# Finding the pressure that gives Cd2TeSe (P3m1) a target maximum zone-centre phonon frequency without LO shift

The target is a maximum zone-centre phonon frequency without LO shift of 224.02 cm⁻¹ for Cd2TeSe (P3m1), with a tolerance of 2.00 cm⁻¹. We vary the pressure and compute each setting with LDA in VASP 6.6.1. We restrict the calculations to the settings 0, 2, 4 and 8 GPa, since the setup admits no others.

We start at 0 GPa and obtain 183.49 cm⁻¹.

The value from the first run is too low. That run used an extreme setting, so the search moves to the one side left open and tries 4 GPa. The result is 204.95 cm⁻¹.

A straight line through the two latest runs points to about 7.6 GPa. The closest available setting, 8 GPa, returns 223.61 cm⁻¹.

That meets the tolerance, so no further run is needed.

The table below lists all runs described above, in the order in which we make them.

| pressure (GPa) | max. phonon at Γ, no LO shift (cm⁻¹) |
|---|---|
| 0 | 183.49 |
| 4 | 204.95 |
| 8 | 223.61 |